### Finding the share of W replaced by Al that gives WMo (P2/m) a chosen density

Which share of W replaced by Al gives WMo (P2/m) a density of 9.8 g/cm³, within 0.4 g/cm³? Calculations with PBEsol, carried out in VASP 6.6.1, settle this. No settings other than 0, 33.3, 66.7 and 100 % can be run.

The first setting tried is 100 %. It gives 6.7 g/cm³. The opening run, at an outermost setting, returned a value below the target. All remaining candidates lie on one side of it. The search continues with 66.7 %, which gives 9.6 g/cm³. The target of 9.8 g/cm³ is thus met within the tolerance. The search ends after two runs.